**Finding the pressure that gives Pd3Se2 (R32) a wanted maximum zone-centre phonon frequency without LO shift**

At which pressure does the maximum zone-centre phonon frequency without LO shift of Pd3Se2 (R32) reach 264.46 cm⁻¹, within 2.00 cm⁻¹? This is answered with PBEsol calculations in the unnamed code. Possible runs are restricted to the settings 0, 2.5, 5, 7.5 and 10 GPa.

The first run, at 7.5 GPa, gives 254.37 cm⁻¹. This is too low, and one run does not show which way to go, so a second run is made at 2.5 GPa. It gives 234.59 cm⁻¹. Drawing a straight line through the last two points puts the target near 10.1 GPa. We run at 10 GPa, the closest setting, and get 263.19 cm⁻¹. That is close enough to the target 264.46 cm⁻¹, and the search ends after three runs.